**Tuning the density of GeSb2Se4 (R-3m) by biaxial strain in the (0001) plane**

The question addressed here is at which biaxial strain in the (0001) plane the density of GeSb2Se4 (R-3m) equals 6.401 g/cm³ to within 0.004 g/cm³. Calculations with PBEsol in the unnamed plane-wave code are used to answer it. The available runs are restricted to the settings -1.5, -0.75, 0, +0.75 and +1.5 %.

At +0.75 %, the first run yields 6.381 g/cm³. The last value was too low. Because stretching a crystal usually lowers its density, the search continued at 0 %, where the value is 6.401 g/cm³. The value is within the tolerance of the target, so the search stops here, after two runs in total.